The aim is to find, among 13 crystals of space group P1 that contain oxygen, a crystal whose band gap is 6.9 eV within 0.2 eV. Each candidate is calculated in turn with PBE in GPAW. Geometries come from a prior relaxation with PBEsol.

The mean atomic mass of each candidate is already known:

| candidate | mean atomic mass (u) |
|---|---|
| Na8GeSnO6 | 29 |
| SiCO4 | 17 |
| KNaGa2O4 | 33 |
| Si2Bi3PO14 | 47 |
| HfSiSnO6 | 47 |
| SiGeN2O | 29 |
| SiGe3As4O2 | 58 |
| ZrSi2GeN4O2 | 31 |
| HfSiGeO6 | 42 |
| NaCa2LiSi2H2O8 | 19 |
| Si2AsP3O14 | 22 |
| HfTi2Si3O12 | 31 |
| Li4C2S5O | 19 |

For crystals of space group P1 that contain oxygen, earlier results show that the band gap is mostly smaller when the mean atomic mass is higher, so the next candidate is chosen with that in mind.

Calculated first, HfSiSnO6 gives a band gap of 3.3 eV. That lies below the target. Choosing a lower mean atomic mass leads to Si2AsP3O14, at 22 u, which gives 3.9 eV. Too low, so the search moves to a lower mean atomic mass. SiCO4, at 17 u, gives 6.9 eV. Its result matches the target of 6.9 eV within the tolerance, and the search stops after three runs.